Task: which of 8 films that contain nitrogen has an electron affinity of 4.643 eV, within 0.040 eV? We calculate the electron affinity with PBEsol in GPAW, one candidate at a time. We did not relax the structures with the same method. The relaxation was done before, with LDA. Here is the band gap for each candidate, taken from earlier calculations.

| candidate | crystal structure | film | band gap (eV) |
|---|---|---|---|
| Si15As2N18(0001) | – | 7 Å, As at the surface | 1.221 |
| Si15Sb2N18(0001) | – | 7 Å, Sb at the surface | 1.513 |
| GaInAsN(11-20) | R3m | 3.6 Å | 1.559 |
| Si15P2N18(0001) | – | 7 Å, P at the surface | 1.327 |
| Si2GeN4(010) | P2_1/m | 7.4 Å | 0.990 |
| GaInN2(11-20) | P3m1 | 5.0 Å | 0.631 |
| Si2N2O(010) | Cmc2_1 | 8.2 Å | 3.196 |
| Si3N4(0001) | – | 7 Å, N at the surface | 1.770 |

This rule holds for films that contain nitrogen in earlier results: if the band gap is larger, the electron affinity is mostly smaller. It guides the search.

The search begins with Si15As2N18(0001), which gives 3.948 eV.

The result is too low. Next comes a crystal with a smaller band gap. We take GaInN2(11-20) (0.631 eV) and get 4.638 eV.

So this crystal is the one we wanted. We stop.